The aim here is to find the pressure at which Y2GaInO6 (P-6m2) has a minimum direct gap of 5.10 eV, to within 0.02 eV. The runs were done with GLLB-SC in GPAW. Structures were relaxed with PBEsol first, and the properties were then calculated on those fixed structures with a different method. Bear in mind that we can only look at 0, 2, 4 and 8 GPa, since those are the settings for which runs can be done here.

Starting from 8 GPa, the first result is 5.33 eV. The first run sat at one end of the available settings and its value came out too high. That leaves only the settings on one side, so the next run uses 4 GPa, which gives 5.18 eV. A straight-line estimate through the last two runs lands at about 1.9 GPa. Since 2 GPa is the nearest available setting, that was run next, giving 5.10 eV. The search is finished: the result lies within the tolerance, reached in three runs.